**Which strain along [100] under uniaxial stress gives Al2SbP (P-4m2) the right volume per atom**

The question here is at which strain along [100] under uniaxial stress the volume per atom of Al2SbP (P-4m2) reaches 24.34 Å³, within 0.02 Å³. We'll answer it with PBEsol calculations in Quantum ESPRESSO 7.5. Keep in mind that the choices are -2, -1, 0, +1 and +2 %. We can't do a run at any other setting.

First try: 0 %, which gives 24.45 Å³. We know that stretching a crystal usually gives it more volume. With the current value too high, the sensible next step is -1 %, and that gives 24.33 Å³. This is close enough to 24.34 Å³, within the tolerance, so the search is done after two runs.